### Strain along [001] under uniaxial stress required for a target mean nearest-neighbour distance in V3Mn (Cmmm)

The aim is to find the strain along [001] under uniaxial stress at which V3Mn (Cmmm) has a mean nearest-neighbour distance of 2.428 Å, to within 0.001 Å. Calculations were performed with PET-OMAD-S using UPET 0.3.1. Results exist for the settings -1.2, 0, +1.2 and +2.4 % only. Intermediate settings were not computed.

The run at 0 %, the first of the series, gives 2.435 Å.

As stretching a crystal usually moves its atoms apart, and the value obtained so far was too high, the search continued with -1.2 %. The result was 2.428 Å.

As the result falls within the tolerance, the search is complete.